For MgZnSn2O4 (P4/nmm), the question is which pressure gives a mean nearest-neighbour distance of 2.055 Å, within 0.001 Å. Calculations with MACE-MPA-0+D3(BJ), run in MACE, are used to answer it. Keep in mind that runs exist only for 0, 1, 2, 3 and 4 GPa, so the answer must be one of these settings.

A first calculation at 0 GPa yields 2.063 Å. The value so far is too high. Since pressure usually brings the atoms closer together, the next setting to try is 1 GPa, which gives 2.059 Å. From the last two runs, a linear estimate places the target at roughly 2.0 GPa. The next run is at 2 GPa, the closest available setting, and yields 2.056 Å. That result is close enough to the target of 2.055 Å, and no further runs are needed.